We ask at which biaxial strain in the (100) plane the volume per atom of Ga5Bi3P2 (Imm2) reaches 26.20 Å³, within 0.08 Å³, and answer this with PBE calculations in VASP. Runs are available at -4.5, -3, -1.5 and 0 % and at no other settings.

At -1.5 %, the starting point, the result is 27.24 Å³.

The value so far is too high. Since stretching a crystal usually gives it more volume, the next run moved to -4.5 %, which gave 26.22 Å³. That result lies within the tolerance, and no further runs were needed. The search took two runs in total.